The 11 crystals that contain molybdenum considered here are calculated one at a time with PBEsol in VASP, until one gives an elastic constant C44 of 72.8 GPa within 2.0 GPa.

The following table gives, for each candidate, the volume per atom as found in earlier calculations.

| candidate | volume per atom (Å³) |
|---|---|
| NbMo3 (P4/mmm) | 15.8 |
| Nb2Mo3 (I4/mmm) | 16.1 |
| AlMo3 (P4/mmm) | 15.2 |
| CrMoC2 (P4/mmm) | 9.4 |
| NaMoO2 (R-3m) | 10.2 |
| AlCu2Mo3 (P4/mmm) | 13.9 |
| NbRu2Mo (P4/mmm) | 14.9 |
| Co2NiMo2Si4 (P3m1) | 13.4 |
| CaMoS4 (I4_1/a) | 23.1 |
| TiMo3 (R-3m) | 15.3 |
| TaMo2CN2 (P-6m2) | 10.2 |

Among crystals that contain molybdenum, a larger volume per atom has mostly gone with a lower elastic constant C44 in earlier results, and the choice is guided by this. Starting with TaMo2CN2, one obtains 221.7 GPa. With the result above the target, CaMoS4 follows, having a volume per atom of 23.1 Å³, which is larger. Its result is 11.6 GPa. The value lies below the target, so Nb2Mo3, whose volume per atom of 16.1 Å³ is smaller, is calculated next, giving 74.1 GPa. That result is within the tolerance, and this crystal is therefore the one sought.